Using GPAW with PBEsol, we search for the share of I replaced by Br at which the lattice parameter a of CsI (rock salt) comes to 7.463 Å within 0.020 Å. The calculations are limited to a fixed set of settings, namely 0, 25, 50, 75 and 100 %.

At 100 %, the starting point, the result is 7.201 Å. Next came 75 %, which gave 7.334 Å. It was chosen because the first run, made at the outermost setting, had produced a value that was too low, leaving only the settings on one side.

A linear estimate from the last two results puts the target near 51 %. We therefore run at 50 %, the closest available setting, and obtain 7.451 Å. The result falls within the tolerance, which completes the search in three runs.